### HfSe2 (CdI2 type): setting the volume per atom by strain along [11-20] under uniaxial stress

The question is which strain along [11-20] under uniaxial stress brings the volume per atom of HfSe2 (CdI2 type) to 24.65 Å³, within 0.01 Å³. Calculations with rev-vdW-DF2 in CP2K 2026.2 answer it. The available settings are -1.5, -1, -0.5 and 0 %. No others can be run.

At −1 %, the first result is 24.73 Å³.

The value so far is too high. It is known that stretching a crystal usually gives it more volume. This points to −1.5 %. The run there gave 24.65 Å³.

This is close enough to 24.65 Å³. The search is complete.